Screening crystals of space group F222 by formation energy

There are 9 crystals of space group F222 to choose from, and the one wanted has a formation energy of -0.515 eV/atom, to within 0.020 eV/atom. Its formation energy is found by calculations with PBE in VASP 6.6.1, done for one candidate after another.

Before the search starts, the mean atomic mass of each candidate is known. The values are given below.

| candidate | mean atomic mass (u) |
|---|---|
| NbNiSi2Ge2 | 59 |
| HfNiSi2Ge2 | 73 |
| SrCr2Ga2 | 66 |
| TiVSi4 | 35 |
| ScVSi4 | 35 |
| ZrHfSi4 | 64 |
| TiNiSi2Ge2 | 51 |
| VMoSi2Ge2 | 58 |
| ZrNiSi2Ge2 | 59 |

Previous results for crystals of space group F222 indicate that the formation energy is mostly higher where the mean atomic mass is higher. This relation guided the search.

1. For the first candidate, SrCr2Ga2, the calculated formation energy is 0.201 eV/atom.
2. Since the result is above the target, a crystal with a lower mean atomic mass is chosen next. This is TiVSi4, whose mean atomic mass is 35 u, and it gives -0.506 eV/atom.

This is within the tolerance of the target, so this crystal is the one that was looked for.